Search over thickness of a film with (10-10) faces for a target minimum direct gap of GaP (wurtzite)

Using PBEsol+SOC in GPAW, I searched for the thickness of a film with (10-10) faces at which GaP (wurtzite) has a minimum direct gap of 1.413 eV, within 0.006 eV. The crystal structures come from an earlier relaxation with r2SCAN. My runs can be set up at 6.6, 10, 13.3 and 16.6 Å and nowhere else.

A first calculation at 10 Å gives 1.452 eV. That is too high, and one run does not show which way to go, so I made a second run at 16.6 Å. It gives 1.417 eV. That result lies close enough to the target of 1.413 eV, and the search stops after two runs.